The search covers 11 crystals that contain phosphorus and seeks a minimum direct gap of 0.99 eV, within 0.09 eV, using revPBE+D3(BJ) in GPAW 26.7.0 for one candidate after another.

Below, the table shows the mean atomic mass of each candidate, available beforehand.

| candidate | structure | mean atomic mass (u) |
|---|---|---|
| K4CdP2 | R-3m | 47.25 |
| Al2GaP3 | P3m1 | 36.10 |
| Ga4P3N | P-4m2 | 48.23 |
| BP | wurtzite | 20.89 |
| AlInSbP | Pmm2 | 73.63 |
| ZnSnAsP | Pmm2 | 72.50 |
| In2AsP | P-4m2 | 83.88 |
| AlP | wurtzite | 28.98 |
| InP | wurtzite | 72.90 |
| Ga2AsP | Pmn2_1 | 61.34 |
| GaP | wurtzite | 50.35 |

Earlier results for crystals that contain phosphorus show that those with a higher mean atomic mass mostly have a smaller minimum direct gap. This guides the choice of candidates.

A calculation for K4CdP2, the first candidate, gives a minimum direct gap of 1.19 eV.

Since the value lies above the target, the search picks GaP, whose mean atomic mass of 50.35 u is higher. It gives 1.47 eV.

GaP moves the result away from the target, which shows that the mean atomic mass alone does not decide the outcome. Since the value lies above the target, the search picks Ga2AsP, whose mean atomic mass of 61.34 u is higher. It gives 1.01 eV.

This crystal is the one the search looks for, so the search stops here.